Selecting from films that contain arsenic by ionisation energy

Which of 8 films that contain arsenic has an ionisation energy of 4.61 eV, within 0.03 eV? We compute the ionisation energy one candidate at a time with LDA in PySCF. The geometries come from an earlier PBEsol relaxation. Below are the band gaps of the candidates, as found in earlier calculations.

```
candidate        crystal structure                    film  band gap (eV)
Al2InAs2P(100)               I-4m2                   4.1 Å          1.544
AlIn2SbAs2(010)               Imm2                   4.3 Å          0.938
Al2InAsP2(100)                Imm2                   8.0 Å          1.265
Al5As4P(100)                  Imm2                   8.0 Å          1.200
In3As2P(110)                C222_1                  17.1 Å          0.759
InAs(110)              zinc blende                   8.6 Å          0.795
AlBSbAs(11-20)                P3m1                   7.5 Å          0.251
In4AsPN2(100)                    –  8 Å, As at the surface          0.866
```

The choice is guided by earlier results for films that contain arsenic: where the band gap is larger, the ionisation energy is mostly higher.

We start with Al2InAs2P(100), which gives 5.40 eV.

Since the value is too high, we pick In3As2P(110) with its smaller band gap (0.759 eV) and obtain 4.96 eV.

Above the target, hence AlBSbAs(11-20) next, whose band gap of 0.251 eV is smaller. Result: 4.63 eV.

The target, 4.61 eV, is met within tolerance, so the search ends with this crystal after three runs.